# Elastic constant C12 among crystals of the NiAs type

Which of 8 crystals of the NiAs type has an elastic constant C12 of 65.02 GPa, within 3.00 GPa? The elastic constant C12 is calculated for one candidate at a time, with PBE in VASP. The table below gives the formation energy for each candidate. The values come from earlier calculations.

| candidate | formation energy (eV/atom) |
|---|---|
| FeSe | −0.0865 |
| NbCu | 0.5801 |
| PtSb | −0.4127 |
| TcN | 0.0759 |
| TiCu | 0.3414 |
| TiAs | −0.9111 |
| AuHg | 0.0026 |
| PtBi | −0.2716 |

The rule for crystals of the NiAs type is simple. A higher formation energy mostly comes with a higher elastic constant C12. So formation energy guides the search.

1. The calculation for NbCu comes first. It gives an elastic constant C12 of 154.96 GPa.
2. The result is above the target. We pick a crystal with a lower formation energy. This is PtSb, at −0.4127 eV/atom. It gives 107.56 GPa.
3. This is too high, so we need a lower formation energy. TiAs has −0.9111 eV/atom. Its result is 64.61 GPa.

The result meets 65.02 GPa. This is the crystal we sought, found after three runs.